# How to find the biaxial strain in the (11-20) plane that gives Ga4InSb4As (R3m) a wanted mean nearest-neighbour distance

Using PET-MAD-S 1.6 in UPET 0.3.1, we calculate the mean nearest-neighbour distance of Ga4InSb4As (R3m) at several settings of the biaxial strain in the (11-20) plane, looking for the one that gives 2.6197 Å within 0.0010 Å. Runs are available at -0.5, 0, +0.5 and +1 % and at no other settings.

The first run, at +1 %, gives 2.6295 Å.

A value that is too high can be corrected with some basic physics: stretching a crystal usually moves its atoms apart. So we move to 0 %. This gives 2.6194 Å. This is within the tolerance of the target, so the search ends here after two runs.